# Finding the strain along [0001] under uniaxial stress that gives BeO (wurtzite) a chosen volume per atom

The question is at which strain along [0001] under uniaxial stress the volume per atom of BeO (wurtzite) reaches 6.84 Å³, within 0.01 Å³. Calculations with PBEsol+D3(BJ) in SIESTA answer it. Only the settings -1.6, -0.8, 0, +0.8 and +1.6 % are available for runs.

The search starts at 0 %. The value there is 6.81 Å³. The value so far is too low. It is known that stretching a crystal usually gives it more volume. The next setting is chosen on the side this points to. That setting is +1.6 %. It gives 6.88 Å³. A straight line through the two latest points reaches the target at roughly +0.69 %. The setting +0.8 % comes closest. The run there gives 6.84 Å³. The tolerance is met. The search is complete after three runs.